MACE-MPA-0 calculations in MACE are run on 15 crystals of space group P4mm, one at a time, until one shows a Young's modulus of 136 GPa within 8 GPa. From earlier calculations, the candidates have the following volumes per atom:

```
candidate     volume per atom (Å³)
YSc2InN4                    12.819
Ga2Fe3Co3Ni2                11.943
TiTaMo2                     16.564
InCu9SnSb                   14.542
CrFeNiCu                    11.542
RhBiSO2                     16.475
Al5Ni2IrRu2                 13.014
Mn2Al2GaGe                  14.943
KLaTiRuO6                   12.477
CoNiPtRu                    12.925
Al2CuRu                     13.419
TiAlCoRh                    13.381
TiTaCo9W                    11.891
CoCuPtMo9                   14.907
NiPtSiGe                    14.055
```

The choice follows a trend from earlier results for crystals of space group P4mm: where the volume per atom is larger, the Young's modulus is mostly lower. The first calculation, for Mn2Al2GaGe, gives a Young's modulus of 118 GPa. Since the value falls short of the target, we pick InCu9SnSb, with a smaller volume per atom of 14.542 Å³. Its result is 87 GPa. InCu9SnSb goes against the rule of thumb, since its result lies further from the target. The volume per atom alone does not decide the outcome. To raise the value, the next choice has a smaller volume per atom: Al2CuRu, with 13.419 Å³, giving 212 GPa. A linear estimate from the last two results places the target near a volume per atom of 14.102 Å³. The closest candidate left is NiPtSiGe, at 14.055 Å³, which yields 137 GPa. This crystal is the match, and the search concludes.